Picking a crystal by its minimum direct gap: a look at crystals that contain germanium

We are looking for a crystal with a minimum direct gap of 4.813 eV, within 0.200 eV, among 14 crystals that contain germanium. The minimum direct gap of each candidate is calculated with HSE06@PBE in GPAW, one by one. The crystal structures were relaxed beforehand with r2SCAN, a different method from the one used for these values.

Here is the known mean atomic mass for each candidate:

| candidate | mean atomic mass (u) |
|---|---|
| MgGe3O7 (C2) | 32.2 |
| K2GeBr6 (P2_1/c) | 70.0 |
| Si5Ge7 (R3) | 54.1 |
| Mg4SiGeO8 (P3m1) | 23.3 |
| ZrGe2SnO6 (Fm-3m) | 45.1 |
| Si3Ge2PbN8 (Pm) | 39.2 |
| GeSn3O8 (Immm) | 46.4 |
| SiGeO4 (Ima2) | 27.5 |
| ZnGeO3 (R-3) | 37.2 |
| MgZnGe2O6 (Cm) | 33.1 |
| Si3Ge3N8 (Pm) | 29.6 |
| TlGeI3 (cubic perovskite) | 131.5 |
| Ge3SnO8 (C2/m) | 38.7 |
| TlGeI3 (R3m) | 131.5 |

Past results for crystals that contain germanium point the way, since a higher mean atomic mass in these crystals has mostly come with a smaller minimum direct gap.

1. The first candidate is Ge3SnO8, with a minimum direct gap of 3.138 eV.
2. The value lies below the target. A crystal with a lower mean atomic mass should help, so Mg4SiGeO8 (23.3 u) is next, giving 5.914 eV.
3. The linear estimate from the last two results is a mean atomic mass of about 29.4 u. That makes Si3Ge3N8, with 29.6 u, the nearest remaining match, and it gives 4.961 eV.

This is the crystal we were looking for.